The pressure at which BiFeO3 (R3c) reaches a given maximum zone-centre phonon frequency without LO shift

We look for the pressure that brings the maximum zone-centre phonon frequency without LO shift of BiFeO3 (R3c) to 630 cm⁻¹. A deviation of 2 cm⁻¹ is allowed. The method is r2SCAN, in the unnamed plane-wave code. The choice of setting is limited to 0, 2.5, 5, 7.5 and 10 GPa.

At 10 GPa, the first run gives 677 cm⁻¹. Run one used an end setting and came out too high. That leaves settings on one side only. Next is 5 GPa, which gives 654 cm⁻¹.

A linear estimate from the last two runs gives about -0.2 GPa. The closest setting we can use is 0 GPa. The result is 630 cm⁻¹. This is within the tolerance. The search ends.